I want to know at which pressure the lattice parameter c of Ni3PtSi3Ge (Pm) reaches 5.735 Å, within 0.007 Å. I answer this with PBE calculations in CP2K. The available runs cover 0, 3, 6 and 9 GPa and nothing in between.

I start at 0 GPa and get 5.834 Å. At this point the value was too high, and it is known that pressure usually shortens the lattice parameters. Following that, I tried 6 GPa, which gave 5.751 Å. The last step went the right way but not far enough, so I go further, to 9 GPa. It gives 5.714 Å. This search has no successful setting. Between the neighbouring settings 6 GPa and 9 GPa the result passes the target of 5.735 Å, but neither run lands within the tolerance. I record 6 GPa, at 5.751 Å, as the closest. A straight line between the two results crosses the target at about 7.3 GPa.